Finding the shear strain between [100] and [001] that gives GaAlAs2 (P-4m2) a chosen mean nearest-neighbour distance

At which shear strain between [100] and [001] does the mean nearest-neighbour distance of GaAlAs2 (P-4m2) equal 2.4108 Å, within 0.0010 Å? Calculations with LDA in CP2K settle it. Settings are fixed in advance. They are 0, +1.8, +3.6 and +5.4 %, and runs are possible at these only.

The search starts at 0 %. The result is 2.4347 Å.

The first run used the setting at one end of the range. Its value was too high. Only settings on one side remain. The next run uses +1.8 %. It gives 2.4277 Å.

A linear estimate from the last two runs points to about +6.1 %. The closest setting that can be used is +5.4 %. The result there is 2.4114 Å.

That is close enough to 2.4108 Å. No further runs are needed.